A target minimum direct gap among crystals that contain gallium

This section searches 12 crystals that contain gallium for a minimum direct gap of 2.00 eV, with a tolerance of 0.10 eV. Each candidate is calculated in turn with r2SCANh using VASP 6.6.1. The crystal structures used in these calculations had previously been relaxed with PBEsol. The table below lists each candidate together with its mean atomic mass, which is known beforehand.

```
candidate,mean atomic mass (u)
GaInCu2O4 (P2/m),47.0
GaP (wurtzite),50.3
GaInP2 (P-4m2),61.6
GaCuO2 (P6_3/mmc),41.3
Ga2InP3 (R3),57.9
AlGa2SbAs2 (Imm2),73.0
AlGa2N3 (P6_3mc),34.7
GaAs (zinc blende),72.3
Al2GaSb2As (P3m1),73.7
LiGaHg2Te4 (I-4),123.5
GaInAs2 (P3m1),83.6
GaN (wurtzite),41.9
```

For crystals that contain gallium, earlier results indicate that the mean atomic mass and the minimum direct gap mostly move in opposite directions: a higher mean atomic mass tends to accompany a smaller value of minimum direct gap. The choice of candidates follows this. First, GaP is calculated, giving a minimum direct gap of 2.29 eV. Because the result is too high, Ga2InP3 is calculated next. Its mean atomic mass of 57.9 u is higher, and it yields 1.93 eV. This crystal fulfils the condition, which concludes the search.